At which number of layers does the band gap of WMoSe2S2 (Cm) come to 1.54 eV, within 0.03 eV? The search answers this with PBEsol calculations in VASP. Before these calculations, all structures were relaxed with r2SCAN+D3(BJ). Calculations are available only at 1, 2, 3 and 5 layers.

The search starts at 3 layers. The result is 1.01 eV. The result is too low. A single run cannot show the direction. The next run is at 5 layers, and it gives 0.91 eV. The value moved away from the target. So the search turns to 2 layers, on the other side. The value there is 1.16 eV. The last step brought the value closer but not close enough. The search continues to 1 layer. The result is 1.52 eV. This is within the tolerance. The search ends here.